Which of 11 crystals of space group P-6m2 has a maximum zone-centre phonon frequency without LO shift of 491 cm⁻¹, within 40 cm⁻¹, is determined with MACE-MPA-0+D3(BJ) in MACE, the maximum zone-centre phonon frequency without LO shift being calculated for one candidate at a time.

Each candidate is listed below with its mean atomic mass, known in advance.

```
candidate  mean atomic mass (u)
Ga2InCuO4                  47.7
AlGaB2N4                   21.8
MoSeS                      69.0
MgAl2SiO6                  20.2
MgSc2SnO6                  32.9
B2PN                       16.7
InSe                       96.9
Lu2AlGaO6                  54.3
Al2TeSe                    65.1
WMoTe4                    131.7
K2Hg2SbAs                 112.7
```

Earlier results for crystals of space group P-6m2 indicate that a higher mean atomic mass mostly comes with a lower maximum zone-centre phonon frequency without LO shift, and the candidates are chosen with this in mind.

A maximum zone-centre phonon frequency without LO shift of 165 cm⁻¹ is obtained for the first candidate, K2Hg2SbAs. Too low a value is obtained, so the search moves to a lower mean atomic mass. For MoSeS, with 69.0 u, the result is 472 cm⁻¹. This crystal is therefore the one sought, and the search is ended.